# Finding the biaxial strain in the (001) plane that gives LiInO (P4/mmm) the wanted volume per atom

We want to find the biaxial strain in the (001) plane at which LiInO (P4/mmm) has a volume per atom of 13.843 Å³, within 0.020 Å³. The runs are done with MACE-MPA-0 in MACE 0.3.16. Keep in mind that calculations are available only at 0, +0.5, +1 and +1.5 %, so the answer has to be one of these settings.

A first run at 0 % gives 13.590 Å³.
So far the result is too low. Recall that stretching a crystal usually gives it more volume. Following that, we try +0.5 % next and obtain 13.713 Å³.
Fitting a straight line to the last two results suggests +1.03 %. Rounding to the nearest available setting, we run +1 % and get 13.837 Å³.
That is close enough to the target of 13.843 Å³, and the search ends after three runs.